Determination of the biaxial strain in the (0001) plane at which MgSiO3 (R3c) attains a prescribed minimum direct gap

Calculations with WC, performed with GPAW 26.7.0, are used to establish at which biaxial strain in the (0001) plane the minimum direct gap of MgSiO3 (R3c) comes to 5.22 eV within 0.04 eV. All calculations were performed on structures that had been relaxed with PBE beforehand. The settings open to calculation are restricted to -2.4, -1.2, 0, +1.2 and +2.4 %.

The starting point is 0 %, for which 5.12 eV is found. This value is too low. Since a single run does not show in which direction to proceed, a second run is made at -2.4 %. It gives 5.52 eV. The target lies between the results at -2.4 % and 0 %, so the next run is made at -1.2 %, between the two. It gives 5.34 eV. The search ends without a setting that satisfies the tolerance. The target of 5.22 eV is enclosed by the results for -1.2 % and 0 %, two neighbouring settings, and the smaller deviation is found at 0 %, where the value is 5.12 eV. Linear interpolation places the target at about -0.5 %.

A summary of every run described so far is provided below, with the runs listed in the order in which they were made.

```
strain (%),minimum direct gap (eV)
0,5.12
-2.4,5.52
-1.2,5.34
```